## Adjusting biaxial strain in the (0001) plane to set the mean nearest-neighbour distance of Zn3TlAs2P (P-6m2)

This search determines the biaxial strain in the (0001) plane that brings the mean nearest-neighbour distance of Zn3TlAs2P (P-6m2) to 2.5392 Å, within 0.0010 Å. Calculations use optB88-vdW and are performed in CP2K. Runs are available only at the following settings: -1, -0.5, 0, +0.5 and +1 %.

Run 1, at 0 %: 2.5504 Å. The current result is too high. It is known that stretching a crystal usually moves its atoms apart. Accordingly, −0.5 % is chosen next. Result: 2.5450 Å. Assuming a linear dependence between the last two runs gives −1.04 %. The closest setting available, −1 %, yields 2.5396 Å. The tolerance is met. No further runs are made.